This search looked for a crystal among 11 films with (100) faces with an electron affinity of 1.5 eV, within 0.1 eV. The electron affinity was computed one candidate at a time, with HSE06@PBE in GPAW. The crystal structures used here had been relaxed beforehand with PBEsol. From earlier calculations, the band gap of every candidate was already known. These values are listed below.

```json
[
  {"candidate": "Al2Ga2In2As3P3(100)", "crystal structure": "–", "film": "8 Å, P at the surface", "band gap (eV)": 1.7},
  {"candidate": "Ga2AsP(100)", "crystal structure": "P-4m2", "film": "13.7 Å", "band gap (eV)": 1.4},
  {"candidate": "GaAlSb2(100)", "crystal structure": "P-4m2", "film": "19.6 Å", "band gap (eV)": 1.1},
  {"candidate": "Al2GaAs3(100)", "crystal structure": "I-4m2", "film": "6.0 Å", "band gap (eV)": 0.9},
  {"candidate": "Si3Ge(100)", "crystal structure": "C2/m", "film": "19.0 Å, H-capped", "band gap (eV)": 1.4},
  {"candidate": "SiGe4(100)", "crystal structure": "C2/m", "film": "11.5 Å, H-capped", "band gap (eV)": 1.6},
  {"candidate": "RbLiS(100)", "crystal structure": "P4/nmm", "film": "6.5 Å", "band gap (eV)": 2.9},
  {"candidate": "Al2GaAsP2(100)", "crystal structure": "Imm2", "film": "11.7 Å", "band gap (eV)": 1.8},
  {"candidate": "SrLaGaO4(100)", "crystal structure": "I4mm", "film": "9.6 Å", "band gap (eV)": 4.1},
  {"candidate": "BaSrO4(100)", "crystal structure": "Pmn2_1", "film": "10.1 Å", "band gap (eV)": 4.0},
  {"candidate": "InHO2(100)", "crystal structure": "Pmn2_1", "film": "9.9 Å", "band gap (eV)": 3.4}
]
```

For films with (100) faces, earlier results had shown that a larger band gap mostly went with a smaller electron affinity. The next candidate was chosen with this in mind.

The search began with SiGe4(100). Its electron affinity came out as 3.3 eV.

The value was too high. The next candidate therefore had a larger band gap: InHO2(100), with 3.4 eV, which gave 4.5 eV.

For InHO2(100), the result went the wrong way, against the rule of thumb. The band gap was therefore not the whole story, and the search continued. Because the result was too high, the search turned to a larger band gap. SrLaGaO4(100), with a band gap of 4.1 eV, gave 1.5 eV.

This crystal was therefore the one sought, found after three runs.